## How to tune the volume per atom of RuTeS (Cm) through the biaxial strain in the (001) plane

For RuTeS (Cm), we want to find the biaxial strain in the (001) plane at which the volume per atom comes to 19.498 Å³, within 0.040 Å³. We answer this with calculations using PBEsol in VASP. The settings available to us are limited to -2, -1, 0, +1 and +2 %, so the search has to stay within these values.

The search starts at 0 %, where the result is 19.706 Å³. At this point the result is too high. Here a basic fact helps us: stretching a crystal usually gives it more volume. Following it, we choose -2 % for the next run and obtain 19.320 Å³. A linear estimate from the last two runs puts the target at about -1.1 %. The nearest setting we can use is -1 %, which gives 19.513 Å³. This is within the tolerance, so we stop. In total the search needed three runs.